### Matching a wanted band gap among crystals that contain aluminium

Here the question is which crystal among 14 crystals that contain aluminium reaches a band gap of 0.413 eV, within 0.080 eV. We calculate the band gap candidate by candidate with PBEsol in VASP.

Below you find the mean atomic mass of each candidate, taken as known before the search starts.

<table>
<tr><th>candidate</th><th>structure</th><th>mean atomic mass (u)</th></tr>
<tr><td>Al4NiCu</td><td>Cmmm</td><td>38.36</td></tr>
<tr><td>Ba2AlSbO6</td><td>P4/mmm</td><td>51.94</td></tr>
<tr><td>YAlP2</td><td>P3m1</td><td>44.46</td></tr>
<tr><td>Al2In2BiP3</td><td>Pm</td><td>73.19</td></tr>
<tr><td>AlInCu2O4</td><td>P2/m</td><td>41.61</td></tr>
<tr><td>Y2Sc2Al3N7</td><td>Cm</td><td>31.91</td></tr>
<tr><td>LiAlC</td><td>P6_3/mmc</td><td>15.31</td></tr>
<tr><td>NbAlCoIr</td><td>P4mm</td><td>92.76</td></tr>
<tr><td>Al3InAs2P2</td><td>Pm</td><td>50.94</td></tr>
<tr><td>Sc2Al3Pd3</td><td>P-4m2</td><td>61.26</td></tr>
<tr><td>AlIn2Cu3O6</td><td>P-3m1</td><td>45.27</td></tr>
<tr><td>Ti2Al5Ni2Rh5</td><td>P4mm</td><td>61.61</td></tr>
<tr><td>Al3Ga3Bi2N4</td><td>Cm</td><td>63.68</td></tr>
<tr><td>BaZrAl2O6</td><td>P2_1/m</td><td>37.85</td></tr>
</table>

The choice of candidates is guided by earlier results for crystals that contain aluminium, in which a higher mean atomic mass mostly comes with a smaller band gap.

We begin the search with AlInCu2O4, obtaining a band gap of 1.063 eV.

Too high. A crystal with a higher mean atomic mass should bring us closer, so we try Sc2Al3Pd3 with 61.26 u, which gives 0.000 eV.

A straight line through the last two results puts the target at a mean atomic mass of about 53.63 u. Nearest remaining: Ba2AlSbO6 (51.94 u), which gives 0.376 eV.

With this result the search is over, because this crystal is the one being sought.